Finding the pressure that gives Na6AsPO8 (P23) a target volume per atom

We want the volume per atom of Na6AsPO8 (P23) to come to 12.48 Å³, give or take 0.07 Å³, and we look for the pressure that does this. Each run is a PBEsol calculation in VASP 6.6.1. We can only run the calculation at the following settings: 0, 2.5, 5 and 7.5 GPa.

We begin with 2.5 GPa, which gives 12.90 Å³. The value so far is too high. Since pressure lowers the volume per atom, the next run uses 5 GPa, which gives 12.44 Å³. That is within the tolerance, and the search ends here. By interpolation, the setting for exactly 12.48 Å³ is about 4.78 GPa.